**Finding the biaxial strain in the (010) plane that gives Si4Ge3Sn (Pmm2) a chosen volume per atom**

At which biaxial strain in the (010) plane does Si4Ge3Sn (Pmm2) reach a volume per atom of 23.230 Å³, within 0.080 Å³? We answer this with PBEsol calculations in GPAW. We can run at 0, +1.5, +3 and +4.5 % only.

We start at +4.5 % and obtain 24.343 Å³.

So far the result is too high. Given that stretching a crystal usually gives it more volume, +1.5 % is the natural next step, and it gives 23.242 Å³. Since this falls within the tolerance, no further run is needed.